Screening crystals of space group P-62m that contain silicon for a given density

Among 11 crystals of space group P-62m that contain silicon, one with a density of 14.47 g/cm³ within 0.30 g/cm³ is sought. Each candidate is calculated separately using LDA in VASP. For all candidates the mean atomic mass is known in advance. The values are:

| candidate | mean atomic mass (u) |
|---|---|
| PdPtSi | 109.9 |
| Pt6SiGe2 | 149.3 |
| Ti3Pd3Si2Ge | 65.7 |
| Ti3Ir3Si2Ge | 94.3 |
| PdWSi | 106.1 |
| MnPdSi | 63.1 |
| HfIrSi | 132.9 |
| Ti3Co3Si2Ge | 49.9 |
| Pd2Si | 80.3 |
| Mn3Pd3SiGe2 | 73.0 |
| HfOsSi | 132.3 |

Earlier results for crystals of space group P-62m that contain silicon show that those with a higher mean atomic mass mostly have a higher density. This was used to guide the choice.

The first calculation is for MnPdSi and gives 7.96 g/cm³. Because the result is too low, HfOsSi is calculated next, as its mean atomic mass of 132.3 u is higher. It gives 14.45 g/cm³. Since the result agrees with 14.47 g/cm³, this crystal is the one that was looked for.